**Finding the pressure that gives AlNi3 (Cu3Au type) a target lattice parameter a**

For AlNi3 (Cu3Au type), we look for the pressure at which the lattice parameter a comes to 3.50 Å within 0.01 Å. All runs use PBEsol and are done in VASP 6.6.1. Runs can be done at 0, 4, 8, 12 and 16 GPa, but not at any setting in between or beyond.

At 0 GPa, the first result is 3.52 Å.

So far the value is too high. Since pressure usually shortens the lattice parameters, the next setting to try is 4 GPa, which gives 3.50 Å. That meets the target of 3.50 Å. The search is complete after two runs.